We had 14 crystals that contain germanium and wanted one with a formation energy of 0.3887 eV/atom, give or take 0.0900 eV/atom. Each candidate took its own PBEsol calculation in VASP 6.6.1, one after the other. Here is the volume per atom for each candidate, as known from earlier calculations.

```
candidate     structure  volume per atom (Å³)
Si2GePbO8          C2/m                 9.637
Zr2SiGe3             Cm                17.402
Ta2VWSi6Ge2        I4mm                14.107
TaSi7Ge4C4         P3m1                14.664
Ru2Ge3           I4/mmm                14.306
TaSiGe           Pmc2_1                15.834
Ge2Se6C            C222                29.385
LaCuGe         P6_3/mmc                21.220
SiGe5Sn2            R3m                25.202
GdFe2Ge2         I4/mmm                15.656
LiAuGe         P6_3/mmc                16.247
MgGeSbAs     I2_12_12_1                27.687
GeC2O6             C222                10.489
HfGeSn2O8          Immm                11.592
```

Earlier work on crystals that contain germanium had shown that a larger volume per atom mostly meant a higher formation energy, so we chose accordingly. We started with Ta2VWSi6Ge2, which gave -0.4067 eV/atom. Since the result was below the target, we moved to a larger volume per atom and took Zr2SiGe3 (17.402 Å³), which gave -0.7031 eV/atom. For Zr2SiGe3 the value went the wrong way, which showed that volume per atom did not tell the whole story. The search continued. With the result below the target, we chose MgGeSbAs, which had a larger volume per atom at 27.687 Å³, and got -0.1123 eV/atom. It was too low, so we went for a crystal with a larger volume per atom. That was Ge2Se6C, at 29.385 Å³, and it came out at 0.3367 eV/atom. So this crystal was the one, and the search ended.